Search over strain along [0001] under uniaxial stress for a target transverse strain of Si2GeN4 (R3m)

The strain along [0001] under uniaxial stress is sought at which the transverse strain of Si2GeN4 (R3m) comes to 0.18 %, to within 0.03 %. Runs use PET-OMat-S with UPET. The entries for this crystal cover -3, -1.5, +1.5 and +3 % and no other settings.

First run: -3 %, giving 0.36 %.

The current result is too high, and a crystal that is stretched in one direction usually shrinks across it. The search therefore moves to -1.5 %. This gives 0.17 %.

The setting -1.5 % meets the target, giving 0.17 %.